The aim is to find which of 8 films with (110) faces has a maximum atomic spin moment of 3.8 μB to within 0.1 μB. Candidates are taken one at a time and calculated with vdW-DF-cx in SIESTA. From earlier calculations, the density of states near the Fermi level of each candidate is already known. The values are listed below.

\begin{tabular}{lrrr}
\hline
candidate & crystal structure & film & DOS within 0.2 eV of the Fermi level (states/eV per atom) \\
\hline
Co3Ni(110) & P4/mmm & 5.2 Å & 1.5 \\
FeNiPt2(110) & – & 8 Å, Ni at the surface & 0.9 \\
FeCoPt2(110) & – & 8 Å, Co at the surface & 1.2 \\
MnNi(110) & CsCl type & 6.2 Å & 0.8 \\
NiPt(110) & P4/mmm & 5.7 Å & 1.7 \\
FePt(110) & – & 8 Å, Fe at the surface & 1.1 \\
MnFePt2(110) & – & 8 Å, Mn at the surface & 0.8 \\
V2MnCo(110) & P4/mmm & 4.0 Å & 1.0 \\
\hline
\end{tabular}

In films with (110) faces, as earlier results show, the maximum atomic spin moment mostly decreases as the density of states near the Fermi level becomes higher. This served as our guide in the search.

We start with V2MnCo(110), which gives 0.0 μB. The result is below the target. We therefore pick MnNi(110), whose density of states near the Fermi level is lower at 0.8 states/eV per atom, and obtain 3.7 μB. Since this crystal meets the target, we stop here.